The question was which of 8 crystals that contain tin had a volume per atom of 12.196 Å³, within 0.400 Å³. The volume per atom was calculated for one candidate at a time with PBEsol in Quantum ESPRESSO 7.5.

For all candidates, the mean atomic mass was known beforehand:

```
candidate              mean atomic mass (u)
SiGe2SnO8 (Pmmm)                      35.00
Hf4Sn2CN (P-3m1)                     122.17
HfSi2GeSn2N8 (Cm)                     46.91
Ti2SiSnO8 (Pmmm)                      30.88
Si3Sn3N8 (R3)                         39.46
GeSn2Se3 (P-3m1)                      91.16
LiScSn (half-Heusler)                 56.87
Si2SnPbO8 (Cmmm)                      42.51
```

For crystals that contain tin, earlier results indicated that the volume per atom was mostly larger where the mean atomic mass was higher. This rule guided the search. First, Hf4Sn2CN was taken, giving a volume per atom of 16.629 Å³. To bring the value down, GeSn2Se3 was calculated next, its mean atomic mass being 91.16 u and thus lower. The result was 24.461 Å³. For GeSn2Se3, the result departed from the target in spite of its mean atomic mass, so the rule of thumb did not fully hold. To bring the value down, Ti2SiSnO8 was calculated next, its mean atomic mass being 30.88 u and thus lower. The result was 10.264 Å³. A linear estimate from the last two results placed the target near a mean atomic mass of 39.08 u. The closest candidate left was Si3Sn3N8, with 39.46 u, which gave 12.180 Å³. With this result the crystal sought was found, and no further candidates were calculated.